**Selecting from films with (100) faces that contain oxygen by band gap**

We look among 8 films with (100) faces that contain oxygen for one with a band gap of 1.49 eV, within 0.10 eV. The band gap is calculated for one candidate at a time, with PBE+D3 in CP2K. The table lists the mean nearest-neighbour distance of each candidate, taken from earlier calculations.

| candidate | crystal structure | film | mean nearest-neighbour distance (Å) |
|---|---|---|---|
| CuBiTeO(100) | P4/nmm | 4.0 Å | 2.30 |
| Al2O3(100) | C2/m | 17.4 Å | 1.79 |
| AlNO4(100) | I-4 | 9.2 Å | 1.42 |
| Bi2SO2(100) | I4/mmm | 7.6 Å | 2.33 |
| SnO2(100) | rutile | 4.8 Å | 2.05 |
| LaCuSeO(100) | P4/nmm | 6.1 Å | 2.35 |
| CsO2(100) | I4/mmm | 6.7 Å | 1.92 |
| BAsO4(100) | I-4 | 4.5 Å | 1.50 |

In earlier results for films with (100) faces that contain oxygen, a smaller band gap mostly comes with a larger mean nearest-neighbour distance. Candidates are chosen with this in mind.

We start with LaCuSeO(100). It gives 1.00 eV. Below the target, the search moves to a smaller mean nearest-neighbour distance and takes CuBiTeO(100) (2.30 Å). This gives 0.00 eV. The value for CuBiTeO(100) moved away from the target. Thus mean nearest-neighbour distance is not the only factor. We go on. Since the value is too low, we try SnO2(100). Its mean nearest-neighbour distance of 2.05 Å is smaller. The result is 1.49 eV. This crystal matches the target of 1.49 eV. No further candidates are needed.